The question is at which biaxial strain in the (001) plane the minimum direct gap of CdF2 (fluorite) comes to 3.430 eV, within 0.007 eV. It was answered by calculations with PBEsol using SIESTA. No settings other than 0, +0.8, +1.6 and +2.4 % can be used in the calculations.

The first run, at 0 %, gave 3.451 eV. With the first run placed at the end of the range and its value found to be too high, the settings on one side were excluded. The calculation at +1.6 % followed and gave 3.377 eV. A straight line through the last two runs reaches the target at about +0.45 %. The nearest available setting, +0.8 %, gave 3.416 eV. No setting was found to meet the target. Results for 0 % and +0.8 %, which are adjacent among the available settings, enclose 3.430 eV, yet both lie outside the tolerance. Linear interpolation places the target near +0.48 %. The closest result, 3.416 eV, was obtained for +0.8 %.

The runs described above are listed in the following table in the order in which they were performed.

<table>
<tr><th>strain (%)</th><th>minimum direct gap (eV)</th></tr>
<tr><td>0</td><td>3.451</td></tr>
<tr><td>1.6</td><td>3.377</td></tr>
<tr><td>0.8</td><td>3.416</td></tr>
</table>